A crystal with a formation energy of -0.30 eV/atom, within 0.05 eV/atom, was searched for among 12 crystals that contain bismuth. To this end, the formation energy was computed with SevenNet, using SevenNet-l3i5+D3(BJ), for one candidate at a time. The mean nearest-neighbour distance of each candidate, as known from earlier calculations, is listed in the following table.

```
candidate	structure	mean nearest-neighbour distance (Å)
Ge2Bi2O7	Fd-3m	2.0225
BiSb3Br4O4	I4mm	2.5335
Li9Bi2Sb	Immm	2.8004
AgBiSCl2	Cmcm	2.6571
Al4BiAs3	P3m1	2.5023
Bi4Te4SO	P2/m	2.8743
Bi2Te2Se	R-3m	3.0562
LiBiO2	R-3m	2.3510
HfRhBi	half-Heusler	2.7563
BiSbTeSe2	R-3m	2.9103
Bi5SbTe9	Cm	3.0765
BiSb3S6	R3m	2.7134
```

Among crystals that contain bismuth, a larger mean nearest-neighbour distance has been found in earlier results to go mostly with a higher formation energy, and the selection was guided accordingly.

The calculation for AgBiSCl2, chosen as the first candidate, yielded -0.73 eV/atom. As the value was too low, BiSbTeSe2 was taken next because of its larger mean nearest-neighbour distance of 2.9103 Å. A value of -0.27 eV/atom was obtained. This crystal matches the target of -0.30 eV/atom within the tolerance and was accordingly taken as the result of the search.